**Searching among crystals with the rock-salt structure for a target lattice parameter a**

This search goes through 16 crystals with the rock-salt structure looking for a lattice parameter a of 6.1089 Å (tolerance 0.0900 Å). Each candidate is calculated on its own, using RPBE in the unnamed code.

Known mean atomic mass values for the candidates:

| candidate | mean atomic mass (u) |
|---|---|
| PbS | 119.6 |
| PbSe | 143.1 |
| BaS | 84.7 |
| CaO | 28.0 |
| LiCl | 21.2 |
| SnAs | 96.8 |
| TiH | 24.4 |
| FeO | 35.9 |
| HfN | 96.2 |
| GeSe | 75.8 |
| MgO | 20.2 |
| CoO | 37.5 |
| NbC | 52.5 |
| MnO | 35.5 |
| LaTe | 133.3 |
| ScAs | 59.9 |

In earlier results for crystals with the rock-salt structure, those with a higher mean atomic mass mostly showed a larger lattice parameter a. So we lean on the mean atomic mass when choosing. We started with CoO. Its lattice parameter a comes out at 4.2975 Å. Too low, so we chose PbS, with a higher mean atomic mass of 119.6 u. It gives 6.0823 Å. That matches 6.1089 Å within the tolerance, so this is our crystal.